Calculations with PBEsol in GPAW were made, one candidate at a time, to find which of 12 crystals that contain aluminium had a volume per atom of 11.001 Å³ within 0.800 Å³.

The mean atomic mass of each candidate was already known and is listed below.

```
candidate,structure,mean atomic mass (u)
Al8NiAgIr2,C222,63.9
Zr4AlCd,P-6m2,84.0
VAl2Ge,P4/mmm,44.4
Zr3HfAlN3,P-6m2,65.1
ZrAl3,Cu3Au type,43.0
Al2HgTe4,I-4,109.3
AlIn3Bi4,P3m1,150.9
Mn2AlCo4Ge,P4/mmm,55.7
AlInO3,Cm,38.0
TaAl2Pt,I4/mmm,107.5
Al5Ru3Mo3,Cm,66.0
Al6Te7,P2_1/m,81.2
```

Among crystals that contain aluminium, earlier results had shown that the volume per atom was mostly larger where the mean atomic mass was higher. The candidates were picked with this in mind.

For Zr3HfAlN3, the first candidate, the volume per atom came out as 13.775 Å³. This was too high, so a crystal with a lower mean atomic mass came next: Mn2AlCo4Ge, whose mean atomic mass was 55.7 u. It gave 11.292 Å³. That result was within the tolerance, and the search among the crystals ended with this one.